# Search over biaxial strain in the (0001) plane for a set mean nearest-neighbour distance in Ti2AlCuO6 (R3)

For Ti2AlCuO6 (R3), the question is which biaxial strain in the (0001) plane gives a mean nearest-neighbour distance of 1.893 Å, to within 0.001 Å. It is answered with r2SCAN calculations in the unnamed plane-wave code. The available settings are limited to -2.25, -1.5, -0.75 and 0 %.

Starting at 0 % gives 1.898 Å. With the result too high and given that stretching a crystal usually moves its atoms apart, the search moves to -1.5 %: 1.886 Å. A linear estimate from the last two runs puts the target near -0.62 %. The closest setting available, -0.75 %, gives 1.892 Å. The result is close enough to the target, and no further runs are needed.